Which share of Se replaced by S gives BeSe (zinc blende) an electronic permittivity of 5.795, within 0.040? Runs with PBEsol in VASP 6.6.1 settle this. Restrict the search to 0, 25, 50, 75 and 100 %, since these are the only settings at which runs can be carried out.

Run 1 at 100 %: 5.393.

Since the first run was already at an end of the range and came out too low, all remaining settings lie on one side. 75 % is next and gives 5.588.

A straight line through the last two runs reaches the target at about 48 %. The nearest available setting is 50 %, which gives 5.776.

That is close enough to the target, so we stop here.